The target is a minimum direct gap of 0.45 eV for Pb6Se5S (C2/m), with a tolerance of 0.01 eV. The setting varied is the pressure. Each run uses PBE in VASP. Calculations are available only at 0, 1, 2 and 4 GPa.

At 1 GPa, the first run gives 0.39 eV. The result is too low. A single run cannot show the direction. The next run is at 2 GPa, and it gives 0.33 eV.

The last two runs define a straight line. It meets the target at about 0.0 GPa. The next run is at 0 GPa, the nearest available setting, and gives 0.45 eV. This is within the tolerance. The search ends here.